Using PBEsol in GPAW, I searched for the thickness of a film with (001) faces at which MgZn2 (C2/c) has a work function of 3.786 eV, to within 0.005 eV. The available runs cover 4.8, 7.2, 9.7 and 12.1 Å and nothing in between.

The first run, at 4.8 Å, gives 3.928 eV. My first run used a setting at one end of the available range, and the value came out too high. That left only the settings on one side. I ran 7.2 Å next, and it gave 3.816 eV. That moved toward the target without reaching it. Next is 12.1 Å, further on, which gives 3.772 eV. The target lies between the results at 7.2 Å and 12.1 Å, so I run 9.7 Å, between them. It gives 3.784 eV. This result meets the target within the tolerance, and four runs were enough.